Searching crystals that contain palladium for a crystal with a chosen volume per atom

One of 13 crystals that contain palladium is wanted with a volume per atom of 15.107 Å³, within 0.300 Å³. Candidates are calculated one at a time with AM05, using SIESTA.

For every candidate, the mean atomic mass is known in advance and given in the following table.

```
candidate          mean atomic mass (u)
FePd (CsCl type)                     81
Pd2Si (P-62m)                        80
PdPtTe2Se2 (P2/m)                   119
InPd5 (P-62m)                       108
Ni2Pd2Si3Ge (Pm)                     61
NiPd3Si2Ge2 (Pm)                     72
CdPd (P4/mmm)                       109
Pd3PtSi2Ge2 (Pm)                     89
Ag2PdPbO4 (I-4m2)                    74
AlPd (Pnma)                          67
AlIn3Pd2 (Cmmm)                      97
CaPd2P2 (I4/mmm)                     63
Ag2PdSiO4 (I-4m2)                    52
```

For crystals that contain palladium, previous calculations show that those with a higher mean atomic mass usually also have a larger volume per atom, and the search makes use of this trend. First in line is CdPd, with a calculated volume per atom of 16.456 Å³. Since the value is above the target, the search moves to a crystal with a lower mean atomic mass, namely AlIn3Pd2 (97 u), which gives 20.609 Å³. The result for AlIn3Pd2 does not follow the rule of thumb and ends up further from the target. Clearly the mean atomic mass is not everything, and the search proceeds. Being too high, the result points towards a lower mean atomic mass, so Ni2Pd2Si3Ge is tried next. Its mean atomic mass is 61 u, and it yields 13.479 Å³. A straight line through the last two results puts the target at a mean atomic mass of about 69 u. Of the crystals left, AlPd comes closest with 67 u, and it gives 14.219 Å³. Joining the last two results with a straight line points to a mean atomic mass of about 74 u. Among those still untried, Ag2PdPbO4 (74 u) is nearest, and its result is 13.432 Å³. With Ag2PdPbO4, the value went the wrong way, which shows that the mean atomic mass is not the only thing that matters. Even so, the search carries on. Since the value is below the target, the search moves to a crystal with a higher mean atomic mass, namely Pd3PtSi2Ge2 (89 u), which gives 15.355 Å³. With that, the target of 15.107 Å³ is met within the tolerance, and the search has found its crystal after six runs.